## Screening crystals of space group Immm that contain carbon by density of states near the Fermi level

Among 9 crystals of space group Immm that contain carbon, we search for a density of states near the Fermi level of 0.24 states/eV per atom, with a tolerance of 0.02 states/eV per atom. The density of states near the Fermi level is calculated for one candidate after another, with LAK in VASP. The structures used here come from an earlier relaxation with r2SCAN.

The following table lists the mean atomic mass of the candidates, which is already known.

\begin{tabular}{lr}
\hline
candidate & mean atomic mass (u) \\
\hline
HfTa4C5 & 96 \\
NbMo3SiC3 & 56 \\
NbV3SiC3 & 39 \\
TaNb2C3 & 67 \\
Ta3NbSiC3 & 87 \\
Ti4VCN4 & 31 \\
Hf4TiC5 & 82 \\
HfTa2C3 & 96 \\
TiTa2C3 & 74 \\
\hline
\end{tabular}

For crystals of space group Immm that contain carbon, earlier results show that the mean atomic mass and the density of states near the Fermi level mostly move in opposite ways. So a higher mean atomic mass points to a lower density of states near the Fermi level. I chose candidates with this in mind. Our first candidate is NbMo3SiC3, with a calculated density of states near the Fermi level of 0.64 states/eV per atom. The result is above the target. The next candidate should have a higher mean atomic mass. We choose HfTa4C5, at 96 u. It gives 0.24 states/eV per atom. This is within the tolerance. So this crystal is the one, found after two runs.